Which of 14 crystals that contain hafnium has a density of 8.3 g/cm³, within 0.3 g/cm³? We calculate the density with SevenNet-0 in SevenNet, one candidate after another. The table below lists the known mean atomic mass of every candidate.

| candidate | structure | mean atomic mass (u) |
|---|---|---|
| HfNbB2 | R-3m | 73.3 |
| HfTi2C3 | Immm | 51.7 |
| Hf3TiO8 | Pmm2 | 59.3 |
| Hf2TiGeO8 | Cm | 50.5 |
| Hf3SiO8 | Immm | 57.6 |
| BaHf2PbO6 | I-42m | 79.8 |
| ZrHf4W3C8 | Cm | 90.8 |
| HfCoSb | half-Heusler | 119.7 |
| Ba2HfPbO6 | P4/mmm | 75.6 |
| HfNbCo2Si2 | Pmc2_1 | 74.2 |
| ZrHfPb2O6 | R3m | 78.0 |
| HfNb2CN2 | P3m1 | 67.4 |
| HfNbW2Mo4 | P4/mmm | 127.9 |
| ZrHfGe2O6 | Pmm2 | 51.1 |

Earlier results for crystals that contain hafnium show that those with a higher mean atomic mass mostly have a higher density. This guides the choice of candidates. We begin with HfNbW2Mo4, which gives 12.6 g/cm³. Since the result is too high, the next candidate has a lower mean atomic mass. We choose HfNbCo2Si2 (74.2 u) and obtain 8.8 g/cm³. A straight line through the last two results puts the target at a mean atomic mass of about 67.1 u. Of the remaining candidates, HfNb2CN2 comes closest, with 67.4 u, and gives 9.8 g/cm³. The rule of thumb fails for HfNb2CN2, whose result moves away from the target. Other factors besides the mean atomic mass play a part. Since the result is too high, the next candidate has a lower mean atomic mass. We choose Hf2TiGeO8 (50.5 u) and obtain 6.3 g/cm³. A straight line through the last two results crosses the target at a mean atomic mass near 60.2 u. We therefore calculate Hf3TiO8, whose mean atomic mass of 59.3 u is closest, and get 8.9 g/cm³. From a linear estimate through the last two results, the target lies at a mean atomic mass of about 57.3 u. The closest remaining crystal, Hf3SiO8 (57.6 u), gives 8.3 g/cm³. With this value within the tolerance, the search has found its crystal after six runs.